**Search over biaxial strain in the (001) plane for a chosen minimum direct gap of Li2CO3 (C2/c)**

For Li2CO3 (C2/c) we search for the biaxial strain in the (001) plane that gives a minimum direct gap of 5.113 eV within 0.005 eV. Each run is a PBE calculation in GPAW. Before these calculations, all structures had been relaxed with PBEsol. Runs are possible only at 0, +0.8, +1.6 and +2.4 %.

Starting point: 0 %, which gives 5.225 eV. The first run sat at one end of the available range and came out too high, so only settings on one side remain. The next run uses +0.8 % and gives 5.182 eV.

Fitting a straight line to the last two runs gives an estimate of about +2.08 %. We take +2.4 %, as close as we can get, and obtain 5.116 eV. This is close enough to the target of 5.113 eV, and the search stops after three runs.